Task: find the shear strain between [1-100] and [0001] at which the band gap of GaN (wurtzite) reaches 3.23 eV, within 0.01 eV. Calculations use GLLB-SC in GPAW. The geometries were taken from a previous relaxation with PBEsol. The search is confined to 0, +1.8, +3.6 and +5.4 %, since runs are possible at these settings only.

The first run, at +1.8 %, gives 3.17 eV.
This is too low, and the direction is not yet known. A second run at +3.6 % gives 3.10 eV.
A straight line through the two latest points meets the target near +0.3 %, so 0 % is chosen. Result: 3.23 eV.
The search ends here, since the result is close enough to the target. Total: three runs.

Below is the complete list of runs, in the order in which they were performed.

```
strain (%)  band gap (eV)
1.8                  3.17
3.6                  3.10
0                    3.23
```